Finding the biaxial strain in the (0001) plane that gives NbWSiC (R3m) a chosen mean nearest-neighbour distance

Which biaxial strain in the (0001) plane gives NbWSiC (R3m) a mean nearest-neighbour distance of 2.2877 Å, within 0.0009 Å? To find out, we calculate the mean nearest-neighbour distance with r2SCAN in VASP 6.6.1 at several settings. The choice is restricted to 0, +1.2, +2.4 and +3.6 %, since these are the only settings at which a run can be made.

We begin at +2.4 % and obtain 2.2802 Å. So far the value is too low. Physics gives a clear hint here: stretching a crystal usually moves its atoms apart. Following that hint, we move to +3.6 % and obtain 2.2878 Å. This is within the tolerance, and the search ends here after two runs. Between the runs, interpolation gives about +3.58 % as the setting for exactly 2.2877 Å.